Exercise: which of 11 crystals that contain molybdenum has a density of states near the Fermi level of 0.316 states/eV per atom, within 0.010 states/eV per atom? The density of states near the Fermi level is calculated with r2SCAN in VASP, one candidate at a time. From earlier calculations, the candidates have the following values of mean nearest-neighbour distance.

```
candidate          mean nearest-neighbour distance (Å)
TiMo7 (C2/m)                                     2.712
NbMo3N4 (P2/m)                                   2.181
WMoS6 (P4/mmm)                                   2.327
MoSiC2 (P6_3mc)                                  1.930
WMoSi2C4 (P3m1)                                  1.923
HfMo3N4 (P-3m1)                                  2.195
W2Mo3 (Fmmm)                                     2.735
Ti3NbMo4 (P4/mmm)                                2.748
AlW3Mo4 (P2)                                     2.701
NbMoO5 (I4mm)                                    1.868
Ru2Mo2P3C (P3m1)                                 2.335
```

Guide: in earlier results for crystals that contain molybdenum, the density of states near the Fermi level is mostly higher where the mean nearest-neighbour distance is larger.

First, AlW3Mo4. Its density of states near the Fermi level comes out as 0.511 states/eV per atom. To bring the value down, we choose a smaller mean nearest-neighbour distance. Ru2Mo2P3C has 2.335 Å and gives 0.601 states/eV per atom. The value for Ru2Mo2P3C is further off than before, against the rule of thumb. Mean nearest-neighbour distance is not all that matters, and the search continues. Since the value is too high, MoSiC2 follows, its mean nearest-neighbour distance being smaller at 1.930 Å. It yields 0.311 states/eV per atom. This is the one looked for. It agrees with 0.316 states/eV per atom within the tolerance.